Which of 11 crystals that contain arsenic has a minimum direct gap of 1.788 eV, within 0.070 eV? I calculate the minimum direct gap with G0W0@r2SCAN in VASP, one candidate at a time. All structures come from an earlier relaxation with r2SCAN.

I already have the mean atomic mass for every candidate, as listed here.

```
candidate,mean atomic mass (u)
B5As4P (R3m),38
Al6Sb3As2P (Cm),59
Ga4AsP3 (R3m),56
Al7Sb2As2P3 (R3m),48
AsNO (Cc),35
Ga7As3P4 (R3m),60
AlIn2AsP2 (Cm),66
B2SbAs (Cm),55
B7Sb2As2P3 (R3m),40
Al5SbAsP3 (R3m),42
Ga6SbAsP4 (C222),62
```

For crystals that contain arsenic, a higher mean atomic mass has mostly gone with a smaller minimum direct gap in earlier results, and this guided my choice.

Starting with Al7Sb2As2P3, I obtain a minimum direct gap of 1.595 eV.

The last result falls short, so I turn to Al5SbAsP3, whose mean atomic mass of 42 u is lower. This gives 1.815 eV.

This crystal meets the target of 1.788 eV, which ends the search.